## On the biaxial strain in the (001) plane required for a prescribed mean nearest-neighbour distance of LaYO3 (Cm)

We determine the biaxial strain in the (001) plane at which the mean nearest-neighbour distance of LaYO3 (Cm) reaches 2.2656 Å to within 0.0008 Å, using LDA calculations performed with VASP. Runs could be performed exclusively at -1, 0, +1 and +2 %, and no intermediate settings were considered.

At 0 %, the first result is 2.2558 Å. The value obtained so far is too low. Since stretching a crystal usually moves its atoms apart, the next run used +2 %, which gave 2.2656 Å. This falls within the tolerance, and the search is accordingly concluded.